**Pressure as a control parameter for the lattice parameter c of Fe5Co2Ni2Pd (P4/mmm)**

Calculations with PBE in GPAW are used to locate the pressure at which Fe5Co2Ni2Pd (P4/mmm) has a lattice parameter c of 13.514 Å, within 0.007 Å. Calculations are available only at 0, 2, 4 and 6 GPa.

The initial run is made at 0 GPa and gives 13.605 Å.

It is known that pressure usually shortens the lattice parameters. Given a result that is too high, the search continued with 4 GPa, which gave 13.512 Å. This satisfies the tolerance around the target 13.514 Å, and the search concludes after two runs.